This section finds the biaxial strain in the (001) plane that gives CuAg2Sn (Pmm2) an in-plane stress of 1.685 GPa, within 0.200 GPa. All runs used MACE-MPA-0 as implemented in MACE 0.3.16. Only -2, -1, +1 and +2 % are available as settings for the runs.

The first run, at −2 %, gives −1.773 GPa. It is known that more stretching needs more tensile stress. The result so far was too low, so the next setting was −1 %. This gave −0.865 GPa. From a straight line through the last two results, the target lies at about +1.8 %. At +2 %, the closest setting, the value is 1.546 GPa. This is within the tolerance, and the search ends.